The question here is which of 11 crystals that contain arsenic has a band gap of 5.889 eV, within 0.070 eV. The band gap is calculated one candidate at a time with LMBJ in VASP 6.6.1. For the relaxation of the crystal structures, r2SCAN was used, a different method from the one behind these values.

Before the search starts, the mean atomic mass of each candidate is known. The values are given below.

```
candidate          mean atomic mass (u)
CdGeAs2 (I-42d)                    83.7
AlGa2AsP2 (Imm2)                   50.5
BeCdGe2As4 (I-4)                   70.8
In3Sb2As (Imm2)                   110.5
Ga3Sb2As (Imm2)                    87.9
Al3Sb2As (Imm2)                    66.6
AlGa2Sb2As (Imm2)                  80.8
In3As2P (I-4m2)                    87.5
GaAlAs2 (Pmn2_1)                   61.6
Ga3As2P (I-4m2)                    65.0
BaHfAs2O8 (P-3m1)                  49.5
```

For crystals that contain arsenic, previous calculations suggest that a higher mean atomic mass usually goes together with a smaller value of the band gap. The search made use of this trend. BeCdGe2As4 is calculated first, with a result of 0.889 eV. This is too low, so the next candidate has a lower mean atomic mass: BaHfAs2O8, with 49.5 u. It gives 5.926 eV. With this value inside the tolerance, this crystal is the one that was looked for.